The task is to bring the uniaxial stress of HfTi3 (Imm2) to −2.31 GPa, within 0.30 GPa, by changing the strain along [100] under uniaxial stress. Each run is a PET-MAD-S 1.6 calculation in UPET. The available settings are -2.4, -1.2, +1.2 and +2.4 %. Runs at any other setting are not possible.

The first run, at +2.4 %, gives 2.76 GPa. From physics we know that more stretching needs more tensile stress. The current value is too high, so we move to −1.2 %. The result is −1.11 GPa.

A linear estimate puts the target at about −2.3 %. We choose the nearest setting, −2.4 %. The run gives −2.42 GPa. This is close enough to −2.31 GPa. The search ends after three runs.